This entry searches 10 crystals that contain oxygen for a mean nearest-neighbour distance of 2.057 Å within 0.010 Å, calculating one candidate at a time by WC in SIESTA 5.4.2.

Known beforehand is the mean atomic mass of each candidate. It is listed here.

```
candidate,mean atomic mass (u)
VO2 (rutile),28
BaTiO3 (R-3),47
KLaSn2O6 (P4/mmm),51
AlGaIn2O6 (P-6m2),42
TiWO5 (Pmn2_1),45
VWO5 (I4mm),45
MoTeO6 (P4mm),40
TiSiO4 (I-4m2),23
Sr3Nb2SnO9 (P-3m1),47
MgZn3O4 (Amm2),36
```

Earlier results for crystals that contain oxygen show that those with a higher mean atomic mass mostly have a larger mean nearest-neighbour distance, and I use this to guide the choice.

Beginning with AlGaIn2O6, I get 1.970 Å.

Too low. I therefore pick BaTiO3, whose mean atomic mass is higher at 47 u, and obtain 2.054 Å.

This crystal fits 2.057 Å, and it ends the search after two runs.